At which biaxial strain in the (010) plane does the volume per atom of BaCa3O4 (C2/m) reach 15.42 Å³, within 0.02 Å³? PBEsol calculations in Quantum ESPRESSO are used to find out. Calculations are available only at -2.25, -1.5, -0.75 and 0 %.

At −2.25 %, the first calculation yields 14.97 Å³. The value so far is too low. Since stretching a crystal usually gives it more volume, the next run uses −1.5 %, which gives 15.11 Å³. A straight line through the last two runs reaches the target at about +0.16 %. The nearest available setting is 0 %, which gives 15.42 Å³. That matches the target of 15.42 Å³ within the tolerance, and the search stops here.